Finding the biaxial strain in the (0001) plane that gives NaS (P6_3/mmc) a wanted band gap

The question here concerns NaS (P6_3/mmc): what biaxial strain in the (0001) plane brings its band gap to 3.01 eV, give or take 0.01 eV? Calculations with G0W0@PBE, carried out in VASP, provide the answer. The structures used here were not relaxed with the same method but had been relaxed beforehand with PBEsol. The calculations, however, can only be carried out at 0, +1, +2 and +3 %, and at no other settings.

A first calculation at 0 % returns 2.96 eV. The first run already used a setting at one end of the available range, and its value came out too low. Only settings on one side of it are therefore left to try, so the search moves on to +2 %, which gives 3.05 eV. From the last two points, a straight line hits the target at about +1.1 %. Running at +1 %, as close as the settings allow, yields 3.01 eV. Since this is within the tolerance, no further runs are needed, and the search ends after three runs.